Target: a formation energy of −1.7168 eV/atom, within 0.0900 eV/atom, from a pool of 11 crystals that contain lead. Each run covers one candidate, using LDA in VASP 6.6.1.

Known values of mean atomic mass for all candidates:

| candidate | structure | mean atomic mass (u) |
|---|---|---|
| RuSnPb2O6 | P4/mmm | 73.0 |
| KLiPb2Cl6 | P4/mmm | 67.3 |
| ZrHfPb2O6 | P4/mmm | 78.0 |
| PbSe | rock salt | 143.1 |
| Cs2MgPbBr6 | Pmm2 | 97.7 |
| Ba3Sr3SnPbO2 | P-4m2 | 103.3 |
| Sr6SnPbO2 | P4/mmm | 88.4 |
| TlPb | R-3m | 205.8 |
| InPtPb | Imma | 172.4 |
| TiVPb2O6 | P4/mmm | 60.9 |
| CsPbBrCl2 | P4/mmm | 98.2 |

Earlier results for crystals that contain lead show that those with a higher mean atomic mass mostly have a higher formation energy. This guides the choice of candidates.

A first run on TlPb yields −0.0116 eV/atom. Too high. Moving to a lower mean atomic mass, we try Ba3Sr3SnPbO2 (103.3 u) and get −1.6193 eV/atom. The linear estimate from the last two results is a mean atomic mass of about 97.1 u. Cs2MgPbBr6, with 97.7 u, is nearest among those left and gives −1.7016 eV/atom. The search is therefore over: this crystal meets −1.7168 eV/atom.